Which isotropic strain gives Sc (hcp) a shortest interatomic distance of 3.143 Å, within 0.009 Å? Each run is a PBE calculation in the unnamed code. The available settings are -2.5, -1.5, -1, -0.5, 0, +0.5, +1, +1.5, +2, +2.5 and +3 %, and no runs can be made at other values.

At -1 % the calculation gives 3.192 Å.

The last result is too high, and stretching the lattice lengthens the bonds. The next run therefore uses -1.5 % and gives 3.175 Å.

Drawing a straight line through the last two results gives about -2.44 %. -2.5 % is the nearest setting and yields 3.143 Å.

This meets the target within the tolerance, and no further runs are needed.